Crystals of space group Pmc2_1: search by minimum direct gap

The task is to find, among 11 crystals of space group Pmc2_1, one with a minimum direct gap within 0.200 eV of 5.696 eV. Each candidate requires a separate HSE06@PBE calculation in GPAW 26.7.0. The atomic positions and cell shapes come from an earlier relaxation with PBE+D3(BJ).

The mean atomic mass of each candidate is already known and is listed below.

| candidate | mean atomic mass (u) |
|---|---|
| Sn2SeS3 | 69 |
| BiSbSe2I2 | 124 |
| SO2 | 21 |
| Mo2TeSe3 | 93 |
| W2TeS3 | 99 |
| BiSbTe3 | 143 |
| TeO2 | 53 |
| Sb4Se3S3 | 82 |
| SeO2 | 37 |
| Sb2SeSI2 | 101 |
| WMoTeSe3 | 107 |

For crystals of space group Pmc2_1, earlier results indicate that the minimum direct gap is mostly smaller where the mean atomic mass is higher. The search uses this as a guide.

1. Starting with BiSbTe3, the calculated minimum direct gap is 0.714 eV.
2. Too low. Next: SeO2, with a lower mean atomic mass (37 u). Result: 5.199 eV.
3. A linear estimate gives about 25 u for the mean atomic mass required. Among the candidates not yet calculated, SO2 is closest at 21 u. Its result is 5.801 eV.

This crystal is the one sought, and the search ends after three runs.